We search 9 crystals that contain lithium for one with an effective electron mass of 0.23 mₑ to within 0.02 mₑ. Candidates are calculated one after another using PBE+D3(BJ) in GPAW 26.7.0.

The table below lists the band gap of the candidates, as obtained in earlier calculations.

| candidate | structure | band gap (eV) |
|---|---|---|
| Li5GaTeN2 | P4/mmm | 0.410 |
| LiAsBr4 | C2/m | 1.935 |
| LiHO | Pmc2_1 | 4.656 |
| LiAlBr4 | P-4m2 | 0.710 |
| Na2LiF3 | Immm | 6.795 |
| BaLiBi | P-62m | 0.504 |
| Li2Be2SeC | P4mm | 1.172 |
| LiO | P6_3/mmc | 2.189 |
| LiBiBr4 | C2/m | 2.394 |

In crystals that contain lithium, as earlier results show, those with a larger band gap mostly also have a larger effective electron mass. The search is directed accordingly.

1. The search begins with Li5GaTeN2. Its effective electron mass is 0.20 mₑ.
2. The value falls short of the target, so we turn to a larger band gap and calculate BaLiBi (0.504 eV), which yields 0.22 mₑ.

No further crystals need to be examined, since this one meets the target within the tolerance.